The task is to identify, from 10 crystals of two elements, a crystal whose bulk modulus equals 225 GPa within 8 GPa. I proceed candidate by candidate, calculating the bulk modulus with r2SCAN in the unnamed code.

I begin with the shortest interatomic distance of the candidates, known from earlier calculations and given in the table below.

| candidate | structure | shortest distance (Å) |
|---|---|---|
| MoP | P-6m2 | 2.45 |
| SrF2 | fluorite | 2.51 |
| ZnTe | zinc blende | 2.65 |
| Ga2O3 | corundum | 1.93 |
| FeGe2 | I4/mcm | 2.46 |
| NaBr | rock salt | 2.97 |
| VO2 | rutile | 1.91 |
| GeO2 | rutile | 1.88 |
| NbP | I4_1md | 2.54 |
| TiSi2 | Fddd | 2.52 |

In earlier results for crystals of two elements, the shortest interatomic distance and the bulk modulus have mostly moved in opposite directions, a larger shortest interatomic distance going with a lower bulk modulus. I follow this trend in picking the next candidate.

The search starts with TiSi2. Its bulk modulus is 147 GPa. As the value is too low, I went on to FeGe2, whose shortest interatomic distance of 2.46 Å is smaller. The calculation gives 89 GPa. Against the tendency I had assumed, FeGe2 moves the value away from the target. This shows that the shortest interatomic distance does not determine everything. The search continues. Since the value falls short of the target, the next candidate should have a smaller shortest interatomic distance. I chose VO2 (1.91 Å) and obtained 242 GPa. The straight line through the previous two points meets the target at a shortest interatomic distance near 1.97 Å. I chose Ga2O3, at 1.93 Å, as the nearest remaining candidate and found 234 GPa. As the value is too high, I went on to MoP, whose shortest interatomic distance of 2.45 Å is larger. The calculation gives 226 GPa. I stop here, since this crystal meets the target of 225 GPa.